Which of the crystals of space group C2 has the wanted formation energy?

Among 16 crystals of space group C2, which one reaches a formation energy of -2.6904 eV/atom within 0.1000 eV/atom? The formation energy is calculated for a single candidate at a time, using SevenNet-l3i5 in SevenNet. Earlier calculations provide the mean nearest-neighbour distance of every candidate. We collect them in the following table.

```
candidate    mean nearest-neighbour distance (Å)
AlGa3Ag4Te8                                 2.70
TiVSi3Ge                                    2.53
K2TaNbO6                                    2.13
HfSi5Ge6                                    2.43
AlGa3Ag4S8                                  2.37
HfSi2O6                                     1.67
KLiTa2O6                                    2.06
Ga3In2As5                                   2.53
Ti3SiO8                                     1.74
Cu3Au7                                      2.71
MgZnHg2Se4                                  2.60
Si2CO6                                      1.49
Si4Se7S                                     2.27
Ga3In2P5                                    2.43
Ga3In5P8                                    2.46
AlGa3Ag4Se8                                 2.50
```

Within crystals of space group C2, earlier results show the mean nearest-neighbour distances and formation energies mostly rising together, with a larger mean nearest-neighbour distance usually meaning a higher formation energy. This is what guides our choice.

The first candidate is Ga3In2As5, and its formation energy comes out as -0.3013 eV/atom.

Too high, so we move to a smaller mean nearest-neighbour distance and try Ti3SiO8 (1.74 Å). Its result is -2.9630 eV/atom.

Since this falls short, the next candidate should have a larger mean nearest-neighbour distance. We take KLiTa2O6, with 2.06 Å, and get -2.6385 eV/atom.

Its value matches the target of -2.6904 eV/atom within the tolerance, so this is the crystal the search was meant to find.